## Picking one of the crystals of space group Cm that contain sulfur by its Young's modulus

The question was which of 10 crystals of space group Cm that contain sulfur had a Young's modulus of 47.7 GPa, within 3.0 GPa. I calculated the Young's modulus for one candidate at a time with MACE-MPA-0 in MACE. Values of volume per atom for all candidates were available from earlier calculations, as follows:

| candidate | volume per atom (Å³) |
|---|---|
| Mg5SeS4 | 24.047 |
| Mg2Cd6Se5S3 | 27.988 |
| K2Pt4Se3S3 | 25.100 |
| Zr2Ti2SeS7 | 22.462 |
| Zr5Se3S | 21.951 |
| CdCu2SiSeS3 | 20.510 |
| Si2Ge2SN4O | 13.574 |
| Tl3AsSe2S | 31.163 |
| MnZnSeS | 22.879 |
| Zn3HgSe2S2 | 23.508 |

For crystals of space group Cm that contain sulfur, a larger volume per atom had mostly gone with a lower Young's modulus in earlier results. I chose candidates with that in mind. The search began with Mg2Cd6Se5S3, for which I got 39.2 GPa. Too low, so I moved to a smaller volume per atom and tried K2Pt4Se3S3, whose volume per atom is 25.100 Å³. The result was 36.9 GPa. The step to K2Pt4Se3S3 led away from the target, against expectation, so the volume per atom did not tell the whole story. The search continued. Since the value was too low, I went for Mg5SeS4, with a smaller volume per atom of 24.047 Å³. It came out at 50.0 GPa. That matched the target of 47.7 GPa within the tolerance, which made this crystal the answer.